## Minimum direct gap of PbSe (rock salt) and the biaxial strain in the (001) plane required for a given value

Calculations with PW91 in VASP 6.6.1 are carried out at several values of the biaxial strain in the (001) plane until the minimum direct gap of PbSe (rock salt) lies within 0.009 eV of 0.465 eV. Only the settings -1.6, -0.8, 0, +0.8 and +1.6 % may be used for the runs.

The search begins at +0.8 %, which gives 0.434 eV. Since the result is too low and its trend with the setting is not yet known, a further run follows at +1.6 %, with 0.467 eV.

The result meets the target within the tolerance, and the search stops here, after two runs. Exactly 0.465 eV would correspond, on interpolation between the runs, to about +1.552 %.